# Searching crystals of space group F-43m for a chosen mean nearest-neighbour distance

Which of 12 crystals of space group F-43m has a mean nearest-neighbour distance of 2.113 Å, within 0.030 Å? We answer this by calculating the mean nearest-neighbour distance with PBEsol in VASP 6.6.1, one candidate after the other. For every candidate, the mean atomic mass is known beforehand and given below.

| candidate | mean atomic mass (u) |
|---|---|
| CsRbMnHgF6 | 58.79 |
| NiCuAuSn | 109.48 |
| Si7PbC8 | 31.24 |
| BaSrNiBiO6 | 58.86 |
| ZrTaV4 | 79.32 |
| CaLaTiAlO6 | 34.98 |
| MgZrRuSn | 83.83 |
| ZnIn4CdO8 | 54.65 |
| MgZnAl4S8 | 32.44 |
| MgZnAgPb | 101.19 |
| TiNbCu4 | 65.83 |
| YNbFe4 | 67.53 |

Earlier results for crystals of space group F-43m show that those with a higher mean atomic mass mostly have a larger mean nearest-neighbour distance. This guides which candidate to try next.

The search begins with CsRbMnHgF6, whose mean nearest-neighbour distance is 2.217 Å. Since the value is too high, we pick ZnIn4CdO8, whose mean atomic mass is lower at 54.65 u. The calculation gives 2.128 Å. The result for ZnIn4CdO8, 2.128 Å, lies within the tolerance, so we stop here. It took two runs to reach 2.113 Å.